Screening films that contain indium by surface energy

One at a time, 10 films that contain indium are calculated with MACE-MPA-0 in MACE until one shows a surface energy of 2.272 J/m², within 0.060 J/m².

For each candidate, earlier calculations give the mean nearest-neighbour distance shown in the table.

| candidate | crystal structure | film | mean nearest-neighbour distance (Å) |
|---|---|---|---|
| GaIn2As3(100) | Imm2 | 4.2 Å | 2.51 |
| In5Sb2AsP2(11-20) | R3m | 8.7 Å | 2.64 |
| AlIn2As3(100) | I-4m2 | 8.5 Å | 2.56 |
| Ga2In3Te3Se2(100) | C2/m | 9.5 Å | 2.75 |
| ScInN2(11-20) | R-3m | 8.1 Å | 2.19 |
| In3SbTe2(100) | Immm | 6.5 Å | 2.97 |
| Sc2InN3(10-10) | P-3m1 | 11.2 Å | 2.14 |
| InAs(10-10) | wurtzite | 7.6 Å | 2.64 |
| Ga2InB2P5(100) | I-4m2 | 7.2 Å | 2.13 |
| In5AsP4(100) | I-4m2 | 6.4 Å | 2.55 |

Among films that contain indium, a larger mean nearest-neighbour distance has mostly gone with a lower surface energy in earlier results, and this guides the search.

For In3SbTe2(100), the first candidate, the result is 0.276 J/m².

Too low a result calls for a smaller mean nearest-neighbour distance, and Sc2InN3(10-10), with 2.14 Å, gives 2.275 J/m².

Since this is within the tolerance of the target value, this crystal is the one that was looked for, found after two runs.